The question: at which thickness of a film with (110) faces does the mean nearest-neighbour distance of BN (zinc blende) reach 1.48 Å, within 0.01 Å? We answer it with r2SCAN calculations in the unnamed plane-wave code. The setting is limited to a fixed set. It can take 3.8, 7.6, 11.5 and 15.3 Å, and nothing in between.

At 11.5 Å, the first run gives 1.53 Å.

The value is too high. We do not yet know the direction, so we try 3.8 Å. This gives 1.48 Å. The tolerance is met, and no further run is needed.